Which of 13 crystals that contain arsenic has a band gap of 0.53 eV, within 0.10 eV? The band gap is calculated with PW91 in SIESTA, one candidate at a time. The crystal structures were relaxed beforehand with PBE.

The mean atomic mass of each candidate is already known and is listed below.

| candidate | structure | mean atomic mass (u) |
|---|---|---|
| Al3InAs2P2 | Pm | 50.9 |
| NiAs2O6 | P-31m | 33.8 |
| Al6Sb3AsP2 | Cm | 55.3 |
| BaCaLuAsO6 | F-43m | 52.3 |
| Al2In3Sb3As2 | Imm2 | 91.4 |
| BaPd2As2 | I4/mmm | 100.0 |
| Al3GaInAs5 | R3m | 64.0 |
| TaAsO5 | Pnma | 48.0 |
| Ba2Pd4As3P | P4mm | 95.6 |
| AlGa2As3 | Imm2 | 65.2 |
| Na4PdPtAs4 | C2/m | 69.3 |
| TiAs | P6_3/mmc | 61.4 |
| AlGa4As5 | Cm | 68.0 |

Earlier results for crystals that contain arsenic show that those with a higher mean atomic mass mostly have a smaller band gap. This trend guides the choice of candidates. We start with Al2In3Sb3As2, which gives 0.00 eV. The value is too low, so we turn to Na4PdPtAs4, whose mean atomic mass is lower at 69.3 u. Its result is 0.00 eV. Below the target, the search moves to a lower mean atomic mass and takes TiAs (61.4 u). This gives 0.00 eV. This is too low, so a crystal with a lower mean atomic mass is next: BaCaLuAsO6, with a mean atomic mass of 52.3 u. It gives 2.88 eV. This is too high, so a crystal with a higher mean atomic mass is next: Al6Sb3AsP2, with a mean atomic mass of 55.3 u. It gives 0.44 eV. With a result inside the tolerance, this is the crystal sought, found after five runs.